The in-plane stress of Mn2CoNi (Pmmm) depends on the biaxial strain in the (001) plane. We seek the setting that gives −10.42 GPa, within 1.00 GPa, using calculations with PBEsol in GPAW. Only the settings -2, -1, +1 and +2 % may be used for runs. Intermediate values are not accessible.

Starting at −1 %, we obtain −4.97 GPa.

Because more stretching needs more tensile stress, a result that is too high tells us on which side of the current setting to look. The next run uses −2 % and yields −10.23 GPa. The result therefore meets the target within the tolerance. In total, two runs were needed.